## Which of the crystals of space group I4/mmm has the wanted maximum atomic spin moment

Out of 10 crystals of space group I4/mmm, we want one whose maximum atomic spin moment comes to 3.80 μB, with a tolerance of 0.09 μB. The maximum atomic spin moment is computed with LDA in Quantum ESPRESSO, one candidate after another. The crystal structures had been relaxed with PBE before these calculations. The table below lists the density of states near the Fermi level of each candidate, taken from earlier calculations.

| candidate | DOS within 0.2 eV of the Fermi level (states/eV per atom) |
|---|---|
| CaMnSb2 | 0.706 |
| FeNi2 | 0.894 |
| Co2Pd | 0.927 |
| MnPt4 | 1.310 |
| Mn2Ni | 1.720 |
| Al2Co2Cu | 0.788 |
| Co2Cu | 1.004 |
| MnAu2 | 0.350 |
| Co2Ir | 1.433 |
| Al2Co2Pt | 0.966 |

Among crystals of space group I4/mmm, a higher density of states near the Fermi level mostly goes with a smaller maximum atomic spin moment, according to earlier results. That helps us decide which candidate to try.

First we calculate Al2Co2Pt and get 1.29 μB.

Too low. We pick MnAu2, whose density of states near the Fermi level is lower at 0.350 states/eV per atom, and obtain 3.82 μB.

That matches the target within the tolerance, and the search ends with this crystal.